**Finding a target formation energy among crystals that contain vanadium**

To find, among 10 crystals that contain vanadium, the one with a formation energy of −0.37 eV/atom, within 0.07 eV/atom, I calculated the candidates one by one using LDA in SIESTA 5.4.2.

The mean atomic mass was known beforehand for all candidates, and I have listed it in the table below.

| candidate | mean atomic mass (u) |
|---|---|
| V2O5 (I4/mmm) | 26.0 |
| TaVSe5 (Pmma) | 89.5 |
| BiVO4 (Cmmm) | 54.0 |
| TaVCN (P3m1) | 64.5 |
| TaVC2 (P2/m) | 64.0 |
| ZrHfV2Si2Ge2 (Pmm2) | 71.6 |
| Ti4VC2N3 (R3m) | 30.8 |
| TaV3N4 (R-3m) | 48.7 |
| TiVCN (P4/mmm) | 31.2 |
| TiV2Si6 (C222) | 35.4 |

In earlier results for crystals that contain vanadium, the ones with a higher mean atomic mass mostly have a higher formation energy too, so I picked candidates with that in mind.

The search began with BiVO4, at −1.99 eV/atom. This was too low, which called for a higher mean atomic mass. I chose ZrHfV2Si2Ge2 at 71.6 u, and the result was −0.36 eV/atom. That matches −0.37 eV/atom, so this crystal is the one the search was after.